Target: ionisation energy equal to 6.39 eV within 0.10 eV, among 10 films that contain oxygen. Method optB88-vdW, code SIESTA 5.4.2, one candidate per run. Geometries come from an earlier relaxation with r2SCAN. Each candidate already has a calculated band gap from earlier work. These are the values:

```json
[
  {"candidate": "MgHf2O5(001)", "crystal structure": "Cmcm", "film": "5.2 Å", "band gap (eV)": 3.42},
  {"candidate": "NbNiO4(001)", "crystal structure": "P2/c", "film": "5.0 Å", "band gap (eV)": 0.26},
  {"candidate": "LaZnSbO(100)", "crystal structure": "P4/nmm", "film": "8.4 Å", "band gap (eV)": 0.61},
  {"candidate": "Sr2TiSnO6(100)", "crystal structure": "P4/mbm", "film": "11.3 Å", "band gap (eV)": 2.31},
  {"candidate": "Y2O3(0001)", "crystal structure": "P-3m1", "film": "17.4 Å", "band gap (eV)": 4.31},
  {"candidate": "Ba2MgSO6(110)", "crystal structure": "Fm-3m", "film": "5.5 Å", "band gap (eV)": 1.48},
  {"candidate": "TaNO(001)", "crystal structure": "C2/m", "film": "12.8 Å", "band gap (eV)": 1.71},
  {"candidate": "YClO(100)", "crystal structure": "P4/nmm", "film": "3.9 Å", "band gap (eV)": 5.18},
  {"candidate": "MgZnO2(010)", "crystal structure": "Pmc2_1", "film": "11.2 Å", "band gap (eV)": 1.89},
  {"candidate": "TaInO4(001)", "crystal structure": "P2/c", "film": "5.2 Å", "band gap (eV)": 2.66}
]
```

The choice is guided by earlier results for films that contain oxygen, where a larger band gap mostly came with a higher ionisation energy. Starting with Ba2MgSO6(110), the ionisation energy comes out as 4.44 eV. That is below target. Next is MgHf2O5(001), with a larger band gap of 3.42 eV. Result: 5.53 eV. Linear estimate from the last two points: band gap about 4.95 eV. Nearest candidate left: YClO(100) at 5.18 eV. Result: 7.38 eV. Fitting a line through the last two results gives a band gap of roughly 4.24 eV. Of the remaining crystals, Y2O3(0001) comes closest with 4.31 eV, and gives 6.42 eV. Within tolerance: Y2O3(0001) gives 6.42 eV. Total: four runs.